The question for this part of the work was which of 15 crystals that contain aluminium reaches a band gap of 2.00 eV, within 0.20 eV. We answered it with SCAN calculations in VASP, one candidate after another.

For each of the candidates, the mean nearest-neighbour distance is available from previous calculations, as shown below.

| candidate | mean nearest-neighbour distance (Å) |
|---|---|
| AlIn4AsP4 (Imm2) | 2.509 |
| YAlO3 (R3m) | 1.925 |
| YAl3InN5 (Imm2) | 2.079 |
| AlInAs2 (P3m1) | 2.502 |
| AlGaRu2 (Heusler) | 2.574 |
| Al2SbAs (P-4m2) | 2.533 |
| ZrAlAg2BO6 (R3m) | 1.779 |
| ZrAl2PbO6 (P4/mmm) | 1.982 |
| Sc2AlBiO6 (R3) | 2.003 |
| Sc3Al3Ga2N8 (Pm) | 1.931 |
| LaLuAl2O6 (P-3m1) | 1.935 |
| AlAg (P-3m1) | 2.705 |
| AlGaIn10N12 (I-42m) | 2.102 |
| LaAl2BiO6 (P-3m1) | 1.958 |
| AlCuPt (Fmmm) | 2.452 |

Within crystals that contain aluminium, earlier results show the mean nearest-neighbour distance and the band gap moving in opposite directions for the most part, with a larger mean nearest-neighbour distance mostly meaning a smaller band gap, and this informed the order of the search.

Our starting point was Al2SbAs, for which the calculation gave 0.97 eV.

This is too low, so we turned next to a crystal with a smaller mean nearest-neighbour distance, namely AlCuPt, whose mean nearest-neighbour distance is 2.452 Å. It gave 0.00 eV.

The result for AlCuPt moved away from the target, contrary to the rule of thumb, so the mean nearest-neighbour distance is evidently not all that counts. We continued the search from there. Since the value lay below the target, the next candidate was Sc2AlBiO6, which has a smaller mean nearest-neighbour distance of 2.003 Å, and its calculation returned 3.18 eV.

Following a straight line through the previous two results, we looked for a mean nearest-neighbour distance near 2.170 Å. The best match left was AlGaIn10N12, with 2.102 Å, and it gave 0.15 eV.

A linear estimate from the latest two points places the target at a mean nearest-neighbour distance of about 2.042 Å, and YAl3InN5, whose mean nearest-neighbour distance of 2.079 Å is closest among those left, gave 1.88 eV.

With this result the sought crystal had been found, and no further candidates were examined.